This section concerns the pressure needed for the minimum direct gap of Rb12IBr10Cl (C2/m) to reach 4.16 eV, within a tolerance of 0.03 eV. I ran AM05 calculations in SIESTA 5.4.2 at successive settings. For the geometries, I used structures relaxed beforehand with a different method, r2SCAN. Calculations can be carried out only at the following settings: 0, 1.5, 3 and 4.5 GPa.

I started the search at 0 GPa, which gave 3.93 eV.

My first run, at an end of the range of settings, fell short of the target. With every remaining setting on one side of it, I continued with 3 GPa and obtained 4.38 eV.

A straight line through the last two runs reaches the target at about 1.5 GPa. The nearest available setting is 1.5 GPa, which gave 4.18 eV.

This is close enough to 4.16 eV to fall within the tolerance, so no further runs were needed.